At which biaxial strain in the (0001) plane does the mean nearest-neighbour distance of AlInAs2 (R3m) reach 2.520 Å, to within 0.002 Å? Calculations with r2SCAN in VASP 6.6.1 are used to find out. Runs are possible at -2.4, -1.2, 0, +1.2 and +2.4 % and at no other settings.

The first run, at 0 %, gives 2.500 Å.

So far the result is too low. Given that stretching a crystal usually moves its atoms apart, the setting on the side indicated is +2.4 %, and it yields 2.521 Å.

That is close enough to the target to count, and the search ends here.